## The pressure needed for a given mean nearest-neighbour distance of InCuSn (I4mm)

Here I looked for the pressure that gives InCuSn (I4mm) a mean nearest-neighbour distance of 2.8174 Å, allowing a deviation of 0.0010 Å. All runs used r2SCAN in VASP. Since the calculations can only be done at 0, 1, 2 and 3 GPa, the question really comes down to which of these settings gets closest.

A first run at 0 GPa gives 2.8367 Å.

The current result is too high, and pressure usually brings the atoms closer together. Putting those two together, the next setting to try was 2 GPa. It gave 2.8167 Å.

That is within the tolerance, so the search stops here.